## Cu3Rh (Cmme): finding the pressure that gives the wanted mean nearest-neighbour distance

Goal for Cu3Rh (Cmme): find the pressure that gives a mean nearest-neighbour distance of 2.4695 Å, to within 0.0010 Å. Runs are done in GPAW 26.7.0 at the PBEsol level. The available settings are 0, 2, 4 and 6 GPa, and no others can be run.

The first setting tried is 6 GPa, which gives 2.4505 Å.

Current value too low. As pressure usually brings the atoms closer together, 2 GPa is the setting to try now. It gives 2.4698 Å.

Close enough to 2.4695 Å. Stopped after two runs.